### On the biaxial strain in the (0001) plane required for a given mean nearest-neighbour distance of CoCu (P3m1)

The aim is to find the biaxial strain in the (0001) plane at which the mean nearest-neighbour distance of CoCu (P3m1) equals 2.473 Å, within a tolerance of 0.002 Å. The calculations use optB88-vdW in SIESTA 5.4.2. The set of settings at which calculations were possible is limited to -1.5, -0.75, 0, +0.75 and +1.5 %.

At +0.75 %, the initial run yields 2.486 Å. The search has so far produced a value that is too high. As stretching a crystal usually moves its atoms apart, the next run is made at -0.75 %, which returns 2.461 Å. A straight line through the last two results reaches the target at about -0.03 %. The nearest available setting is 0 %, which gives 2.473 Å. With this result inside the tolerance, the search is complete after three runs.